Which of 13 crystals that contain palladium has a density of 8.876 g/cm³, within 0.300 g/cm³? The density is calculated with CHGNet 0.3.0 in the chgnet package for one candidate at a time.

Candidates and their known mean atomic mass:

| candidate | structure | mean atomic mass (u) |
|---|---|---|
| Pd4S | P-42_1c | 91.5 |
| Ti2Pd3 | Cmcm | 83.0 |
| PdB | Pnma | 58.6 |
| VPd3 | I4/mmm | 92.6 |
| PdTe2 | CdI2 type | 120.5 |
| MnFe2Pd4Pt5 | Pmm2 | 130.6 |
| NiPdPtRu3 | Pmm2 | 110.6 |
| La2PdO4 | I4/mmm | 64.0 |
| Ni3Pd | P4/mmm | 70.6 |
| NiPd2B3 | Cmcm | 50.7 |
| PdBi | NiAs type | 157.7 |
| PdPt | P4/mmm | 150.8 |
| PdO2 | rutile | 46.1 |

Earlier results for crystals that contain palladium show that those with a higher mean atomic mass mostly have a higher density. This guides the choice of candidates. The first candidate is NiPdPtRu3, with a density of 13.082 g/cm³. A candidate with a lower mean atomic mass should bring the value down. The next one is PdB, whose mean atomic mass is 58.6 u, and it gives 9.056 g/cm³. This crystal matches the target of 8.876 g/cm³. The search ends after two runs.